Target mean nearest-neighbour distance for BP (wurtzite): scan of biaxial strain in the (11-20) plane

The mean nearest-neighbour distance of BP (wurtzite) is to reach 1.9597 Å within 0.0009 Å. The biaxial strain in the (11-20) plane needed is found by calculations with PET-OMAD-S in UPET. Runs are possible only at 0, +0.75, +1.5 and +2.25 %.

At +1.5 % the value is 1.9622 Å. It is known that stretching a crystal usually moves its atoms apart. With the value too high, this favours 0 %, which gives 1.9530 Å. A straight line through the last two results points to about +1.09 %. The nearest setting, +0.75 %, gives 1.9576 Å. Neither +0.75 % nor +1.5 %, the two settings whose results enclose 1.9597 Å, is within tolerance. +0.75 % is closer, giving 1.9576 Å. A straight line between them places the target at approximately +1.09 %.

Runs in chronological order:

```
strain (%)  mean nearest-neighbour distance (Å)
1.5                                      1.9622
0                                        1.9530
0.75                                     1.9576
```